Here we're looking for the pressure that gives LuVO4 (I4_1/amd) a Young's modulus of 155.19 GPa, within 0.50 GPa. The calculations are done with PBEsol in VASP 6.6.1. The runs are limited to 0, 3, 6 and 9 GPa, with nothing in between.

We start at 3 GPa and get 152.58 GPa.

That's too low, and from one run we can't tell which way to go, so we try 0 GPa. It gives 146.38 GPa.

That step took us further off, so we switch sides and try 9 GPa. It gives 156.37 GPa.

Somewhere between 3 GPa and 9 GPa is where we want to be. At 6 GPa, which lies in that range, we get 155.21 GPa.

That lands inside the tolerance around the target of 155.19 GPa, so we stop.

Between the runs, exactly 155.19 GPa would fall at approximately 5.98 GPa, by interpolation.